For MnSe (rock salt), the thickness of a film with (001) faces is sought that gives a work function of 4.323 eV, with a tolerance of 0.009 eV. All runs use LDA in GPAW 26.7.0. The available settings are limited to 5.1, 7.7, 10.2 and 12.8 Å, and each run uses one of these.

First setting: 5.1 Å. Result: 4.627 eV. The first run used an end setting of the range and its result was too high, so only settings on one side remain. The next is 10.2 Å, which gives 4.341 eV.

Not far enough yet. The next setting, 12.8 Å, lies further in the same direction and returns 4.319 eV. This is within the tolerance, and the search ends.

The table below records every run in the sequence in which it was made.

```json
[
  {"thickness (Å)": 5.1, "work function (eV)": 4.627},
  {"thickness (Å)": 10.2, "work function (eV)": 4.341},
  {"thickness (Å)": 12.8, "work function (eV)": 4.319}
]
```